A crystal with a set ionisation energy, sought among sheets that contain tungsten

Which of 13 sheets that contain tungsten has an ionisation energy of 4.27 eV, to within 0.05 eV? To answer this, the ionisation energy is calculated for one candidate at a time, with r2SCAN+D3(BJ) in GPAW. Previous calculations provide the band gap of each candidate, and the table below gathers them together.

```json
[
  {"candidate": "WMoSe2S2", "form": "3 layers", "band gap (eV)": 1.1},
  {"candidate": "WMoTeSe3", "form": "2 layers", "band gap (eV)": 1.1},
  {"candidate": "WTeSe", "form": "4 layers", "band gap (eV)": 0.8},
  {"candidate": "W2TeSe3", "form": "2 layers", "band gap (eV)": 1.4},
  {"candidate": "WMo3S8", "form": "single layer", "band gap (eV)": 1.8},
  {"candidate": "WMoS4", "form": "single layer", "band gap (eV)": 1.8},
  {"candidate": "WS3", "form": "single layer", "band gap (eV)": 1.3},
  {"candidate": "WSe2", "form": "2 layers", "band gap (eV)": 1.5},
  {"candidate": "WSeS", "form": "single layer", "band gap (eV)": 1.8},
  {"candidate": "WS2", "form": "single layer", "band gap (eV)": 2.0},
  {"candidate": "Cu2WS4", "form": "4 layers", "band gap (eV)": 1.7},
  {"candidate": "WMoTe2S2", "form": "3 layers", "band gap (eV)": 1.1},
  {"candidate": "WMoSe4", "form": "2 layers", "band gap (eV)": 1.3}
]
```

Among sheets that contain tungsten, a larger band gap has mostly gone together with a higher ionisation energy in earlier results, and this is used to choose among the candidates.

First, WS2 is calculated, giving 5.94 eV.

The result is above the target. We therefore move to a smaller band gap and take WTeSe (0.8 eV), which gives 4.25 eV.

This crystal meets the requirement, and the search is complete.